We ask at which pressure the density of GaAs (wurtzite) reaches 5.14 g/cm³, within 0.01 g/cm³, and answer this with PBE calculations in VASP. No settings other than 0, 0.5, 1 and 2 GPa were considered in the runs.

Starting at 0 GPa, the result is 5.06 g/cm³.

The current value is too low, and the physics offers a clear guide here: pressure raises the density. Following this, the search turns to 1 GPa, where the value is 5.14 g/cm³.

The value falls within the tolerance, and the search stops here, having used two runs.